For MoO3 (single layer), which biaxial strain in its plane brings the ionisation energy to 8.80 eV, within 0.01 eV? Each trial is an r2SCAN calculation in VASP. The available settings are -2, -1, 0, +1 and +2 %. There are no runs at any other setting.

The first calculation, at +1 %, yields 8.95 eV.

-1 % next, since the result is too high and a single run shows no direction. It gives 8.84 eV.

Draw a straight line through the last two points: it hits the target near -1.7 %. We take -2 %, the closest setting, and get 8.78 eV.

The results for -2 % and -1 %, two neighbouring settings, lie on either side of 8.80 eV. Neither is within the tolerance. Closest is -2 %, at 8.78 eV. Joining the two results with a straight line, the target is reached at about -1.7 %.